# Dependence of the mean nearest-neighbour distance of Mg2TiGeO6 (R3) on biaxial strain in the (0001) plane

A search was made for the biaxial strain in the (0001) plane that brought the mean nearest-neighbour distance of Mg2TiGeO6 (R3) to 1.913 Å, within 0.001 Å, using calculations with rigid-ion Morse in LAMMPS. Runs were possible only at the following settings: 0, +0.5, +1 and +1.5 %.

A first calculation was carried out at 0 % and gave 1.904 Å.

The current value was too low, and because stretching a crystal usually moves its atoms apart, the search turned to the side this implied. At +1 % the result was 1.913 Å. This value satisfied the tolerance set for the target, and the search finished after two runs in total.